This part concerns ZrHfO4 (P-4m2). Using LDA calculations in Quantum ESPRESSO, I search for the pressure at which its volume per atom is 10.25 Å³, give or take 0.02 Å³. Runs are possible only at 0, 2.5, 5 and 10 GPa, so the answer has to come from these settings.

My first calculation was at 0 GPa. The result is 10.69 Å³. The value so far was too high. Since pressure lowers the volume per atom, I moved to 2.5 GPa, on the side this points to, and obtained 10.57 Å³.

Fitting a line to the last two runs puts the target at about 9.2 GPa, so I went to 10 GPa as the nearest setting. It gives 10.25 Å³. The run at 10 GPa gives 10.25 Å³, which meets the target. I needed three runs.